### Target mean nearest-neighbour distance for WSi2 (I4/mmm): scan of thickness of a film with (101) faces

Sought: the thickness of a film with (101) faces at which WSi2 (I4/mmm) has a mean nearest-neighbour distance of 2.5764 Å, within 0.0010 Å. Calculations with PBE in VASP. Calculations can be run at 6, 9, 12 and 14.9 Å and at no other settings.

First run at 9 Å gives 2.5658 Å. The value is too low, and the direction is not yet known. A second run at 14.9 Å gives 2.5839 Å. The runs at 9 Å and 14.9 Å bracket the target. Next, 12 Å between them, giving 2.5767 Å. That matches 2.5764 Å within tolerance, and the search stops here, after three runs.